This page records a search for the pressure that brings the lattice parameter c of Pb3IF5 (Cmc2_1) to 21.6782 Å (tolerance 0.0400 Å), using PBEsol as implemented in Quantum ESPRESSO 7.5. Results can be obtained at 0, 1.5, 3 and 4.5 GPa, but not at intermediate or further settings.

The first run, at 0 GPa, gives 22.3944 Å. So far the value is too high. It is known that pressure usually shortens the lattice parameters. The search therefore continues with 3 GPa, and the result is 21.8221 Å. The last step went in the right direction but not far enough, so the next run is at 4.5 GPa, which gives 21.5978 Å. Between the adjacent settings 3 GPa and 4.5 GPa, the results bracket the target of 21.6782 Å, yet both lie outside the tolerance. The best available choice is therefore 4.5 GPa, which gives 21.5978 Å. By linear interpolation, the target corresponds to about 4.0 GPa.